The following runs, performed with PBE in VASP, seek the biaxial strain in the (001) plane that brings the minimum direct gap of BaPbO3 (Imma) to 0.269 eV, with a tolerance of 0.005 eV. Calculations are available only at the following settings: 0, +0.8, +1.6 and +2.4 %.

A first calculation at 0 % returns 0.232 eV.

At the extreme setting used first, the value was too low. This leaves only the settings on one side to be tried. The run at +0.8 % gives 0.266 eV. The deviation from the target is within the tolerance, and the search stops here.